I wanted to find the biaxial strain in the (001) plane at which BaSiO3 (Amm2) had a volume per atom of 13.498 Å³, to within 0.040 Å³, and ran PBEsol calculations in VASP to find it. I was limited to runs at -2, -1, 0, +1 and +2 %, so no intermediate settings were tried.

The starting point was 0 %, and the run there gave 13.151 Å³. With the result too low, I used the fact that stretching a crystal usually gives it more volume to pick the side of the next step. +2 % gave 13.516 Å³. The result was within the tolerance, which ended the search after two runs. Interpolating between the runs, exactly 13.498 Å³ would have been reached at about +1.90 %.